**Volume per atom of HfReSe2S2 (P-6m2) as a function of biaxial strain in the (0001) plane**

The aim is to find the biaxial strain in the (0001) plane at which the volume per atom of HfReSe2S2 (P-6m2) reaches 21.1 Å³, within 0.1 Å³. Calculations with PBE+D3(BJ) in GPAW 26.7.0 are used to answer this. Calculations are available only at -2.4, -1.2, 0, +1.2 and +2.4 %, so the question can be answered only for these settings.

Starting at 0 %, the calculation returns 20.6 Å³. Given that stretching a crystal usually gives it more volume, and that the present value is too low, the setting +1.2 % follows. Its result is 21.0 Å³. Since the target of 21.1 Å³ is met within the tolerance, the search stops here.